Pressure needed for ZrTe2 (CdI2 type) to reach a target lattice parameter a

At which pressure does the lattice parameter a of ZrTe2 (CdI2 type) come to 3.80 Å, within 0.01 Å? LDA calculations in Quantum ESPRESSO 7.5 were used to find out. The calculations could be set up at 0, 2, 4 and 6 GPa and at no other settings.

A first calculation at 0 GPa returned 3.85 Å. Because pressure usually shortens the lattice parameters, and because the value so far was too high, the search continued with 4 GPa. This run gave 3.74 Å. By linear estimate from the two latest runs, the target lay near 1.8 GPa. The next run used 2 GPa and gave 3.79 Å. The result met the target of 3.80 Å within the tolerance, so no further runs were made.